Which of 13 crystals of space group I-42d has a density of 6.818 g/cm³, within 0.200 g/cm³, is determined by calculating the density of one candidate at a time with r2SCAN in the unnamed plane-wave code. Known values of the mean atomic mass are available for all candidates and are given in the following table.

| candidate | mean atomic mass (u) |
|---|---|
| GaAuSe2 | 106.16 |
| HgZnTe2 | 130.29 |
| Hg2SeS | 128.05 |
| AgAsN2 | 52.70 |
| NaGaS2 | 39.21 |
| ZrSe2 | 83.06 |
| RbPH2O4 | 22.81 |
| AlInAs2 | 72.91 |
| YCuTe2 | 101.91 |
| LiGaSe2 | 58.65 |
| MgCdSe2 | 73.66 |
| In2SnTe | 118.99 |
| AlCuSe2 | 62.12 |

Earlier results for crystals of space group I-42d show that those with a higher mean atomic mass mostly have a higher density. This guides the choice of candidates.

Starting with LiGaSe2, the calculated density is 4.173 g/cm³. Since the value falls short of the target, the search moves to a higher mean atomic mass and takes In2SnTe (118.99 u). Its result is 5.407 g/cm³. The result is too low. The next candidate therefore has a higher mean atomic mass: HgZnTe2, at 130.29 u, which gives 6.812 g/cm³. With this result the target of 6.818 g/cm³ is met within the tolerance, and the search among the crystals ends here.